At which thickness of a film with (0001) faces does the density of states near the Fermi level of TaSi2 (P6_222) come to 0.886 states/eV per atom, within 0.020 states/eV per atom? Calculations with PBE in GPAW 26.7.0 answer this. Runs are possible at 6.6, 11, 15.4 and 19.8 Å only.

The initial setting is 11 Å, and the result is 0.743 states/eV per atom. Too low so far. Since one run cannot show the direction, the search tries 19.8 Å next, which gives 0.564 states/eV per atom. The direction was wrong. The next run, at 6.6 Å on the opposite side, gives 0.882 states/eV per atom. The value falls within the tolerance of the target, which ends the search.